### Dependence of the volume per atom of BaSrAl7Ge (P4mm) on biaxial strain in the (001) plane

This section determines the biaxial strain in the (001) plane at which the volume per atom of BaSrAl7Ge (P4mm) reaches 23.878 Å³, within 0.040 Å³. The question is answered by calculations with PBE in GPAW. Only the settings 0, +1, +2 and +3 % are accessible to calculation.

The starting point is 0 %, which gives 23.006 Å³.

The result so far is too low. The relation that stretching a crystal usually gives it more volume determines the side on which the search continues, and the calculation at +1 % yields 23.306 Å³.

A straight line fitted to the last two values meets the target at approximately +2.9 %. The run at +3 %, the setting closest to this estimate, returns 23.883 Å³.

With this result the target of 23.878 Å³ is met within the tolerance, and the search is complete.